Calculations with WC in GPAW are used to determine the shear strain between [100] and [001] at which the minimum direct gap of Al2AsP (P-4m2) equals 1.29 eV, within a tolerance of 0.01 eV. Runs are available at 0, +1.5, +3 and +4.5 % and at no other settings.

The first run, at 0 %, gives 1.33 eV. An initial value above the target, obtained at the limit of the range, left settings on only one side to try. Next was +1.5 %: 1.29 eV. This agrees with the target of 1.29 eV within the tolerance, which concludes the search after two runs.